It is to be found which of 11 single layers reaches an electron affinity of 3.4 eV to within 0.1 eV. For this, revPBE calculations in GPAW 26.7.0 are run on one candidate at a time. All calculations were performed on structures previously relaxed with PBEsol.

The following table lists the band gap of the candidates, taken from earlier calculations.

\begin{tabular}{lr}
\hline
candidate & band gap (eV) \\
\hline
ScBiTeSe2 & 0.84 \\
SnSO4 & 4.51 \\
ZrHfS4 & 1.14 \\
LiBrO4 & 3.58 \\
GeSnSe4 & 0.32 \\
Sc2SnTe4 & 0.51 \\
ZrSnS4 & 0.36 \\
HfSnS4 & 0.31 \\
BePTe3 & 0.46 \\
HfSn2S6 & 1.11 \\
BePS3 & 2.18 \\
\hline
\end{tabular}

In choosing candidates, use is made of earlier results for single layers, in which a smaller electron affinity was mostly found where the band gap was larger.

A first calculation was made for ZrSnS4, giving 6.1 eV. Since the result was too high, SnSO4 was chosen next for its larger band gap of 4.51 eV. A value of 3.4 eV was obtained. The result matches the target, 3.4 eV, and this crystal is accepted. The search is completed after two runs.